At which biaxial strain in the (0001) plane does the volume per atom of NaMoO3 (R-3c) come to 11.34 Å³, within 0.01 Å³? Calculations with PBEsol in Quantum ESPRESSO 7.5 answer this. Only the settings -0.5, 0, +0.5 and +1 % can be used for the calculations.

Starting at 0 %, the calculation gives 11.42 Å³.

The value so far is too high. Since stretching a crystal usually gives it more volume, the next run moves to −0.5 %, which gives 11.34 Å³. That result is close enough to 11.34 Å³, and the search stops.